For 11 crystals of space group I-4, the question is which one has a transverse speed of sound of 3.02 km/s within 0.20 km/s. Runs use MACE-MPA-0 with MACE, one crystal at a time.

For every candidate the mean atomic mass is available beforehand:

```
candidate,mean atomic mass (u)
Ga4SiGeSe2,67.19
Be2GeSnSb4,87.05
Be2GeSnBi4,130.66
AlNO4,17.50
Si4SnC5,29.11
CdCuAgSiS4,55.02
MgZnAlCuTe4,86.33
Si4GeC5,24.50
YAlIn2N4,50.19
AlCuHg2Se4,100.95
Cu4SiGeO8,34.49
```

In earlier results for crystals of space group I-4, those whose mean atomic mass is higher mostly have a lower transverse speed of sound. The selection follows this rule, restricted to crystals of space group I-4. The search begins with MgZnAlCuTe4, whose transverse speed of sound comes out at 1.94 km/s. Below target, so a lower mean atomic mass is needed. Ga4SiGeSe2, at 67.19 u, gives 2.08 km/s. The next candidate, YAlIn2N4, has a lower mean atomic mass of 50.19 u and gives 2.93 km/s. The search stops here, since this crystal meets the target. Total: three runs.